This page tracks a search among 14 crystals of space group P-43m. The goal is a shear modulus of 17.9 GPa, give or take 4.0 GPa. Candidates are calculated one by one with PBE in the unnamed plane-wave code.

The table below shows the volume per atom for each candidate. These values come from earlier calculations.

\begin{tabular}{lr}
\hline
candidate & volume per atom (Å³) \\
\hline
Mg3ZnSe4 & 26.080 \\
Si4GeSn3 & 26.396 \\
Cd3Sb2P4 & 27.081 \\
Ga3InN4 & 12.758 \\
Na3CuI4 & 40.570 \\
Ge3C5 & 10.370 \\
GePb4C3 & 22.509 \\
Na3CuBr4 & 32.439 \\
SiSn3C4 & 14.720 \\
Ti4Co4SbAs3 & 15.307 \\
Y4Ni3PtSb4 & 22.202 \\
Zr4Ni3PdSn4 & 20.000 \\
Na3CuCl4 & 27.333 \\
NbAu3Se4 & 28.754 \\
\hline
\end{tabular}

Earlier results for crystals of space group P-43m show a trend. Those with a larger volume per atom mostly have a lower shear modulus. We use this to guide the choice.

First up is Zr4Ni3PdSn4, with a shear modulus of 67.8 GPa. Too high. We move to a larger volume per atom and try NbAu3Se4 (28.754 Å³). The result is 16.6 GPa. The result is close enough to the target. So this crystal is the one we wanted.